# Biaxial strain in the (001) plane and the density of SrNbO3 (cubic perovskite)

At which biaxial strain in the (001) plane does the density of SrNbO3 (cubic perovskite) equal 5.587 g/cm³, within 0.008 g/cm³? The question is answered by PBE calculations in VASP 6.6.1. Calculations can be carried out only at the following settings: -1, -0.5, 0, +0.5 and +1 %.

A first calculation at 0 % gives a value of 5.663 g/cm³. At this stage the result was too high. It is known that stretching a crystal usually lowers its density. Accordingly, the search moved to +1 %, where the calculated value was 5.586 g/cm³. This satisfies the tolerance. In total the search comprised two runs. By interpolation between the calculated points, the setting for exactly 5.587 g/cm³ is about +0.987 %.